### Locating a required volume per atom among crystals that contain phosphorus

This experiment searches 10 crystals that contain phosphorus for a volume per atom of 11.92 Å³, with a tolerance of 0.60 Å³. The volume per atom of each candidate is obtained separately with PBE in VASP. The mean atomic mass of each candidate is already known and is listed below.

| candidate | structure | mean atomic mass (u) |
|---|---|---|
| Al2Ga2SbAs2P | Cm | 62.00 |
| Ba2TaPS6 | R-3 | 67.89 |
| CrCoSi6P6 | P2_1 | 33.23 |
| ScCo3Rh3P4 | P-6m2 | 59.49 |
| BP | zinc blende | 20.89 |
| Fe3NiP4 | Pm | 43.77 |
| In8Sb3As3P2 | P3m1 | 98.16 |
| Ag3PS4 | I-42m | 60.35 |
| Ru2AsP | Pmc2_1 | 77.01 |
| GaIn3AsP3 | Ima2 | 72.75 |

Earlier work on crystals that contain phosphorus shows that a higher mean atomic mass is mostly found together with a larger volume per atom, and this is used to direct the search.

First to be calculated is ScCo3Rh3P4, with 12.84 Å³. The result exceeds the target. The next candidate therefore has a lower mean atomic mass: Fe3NiP4 (43.77 u), which gives 11.54 Å³. This crystal is therefore the one sought, and no further candidates are examined.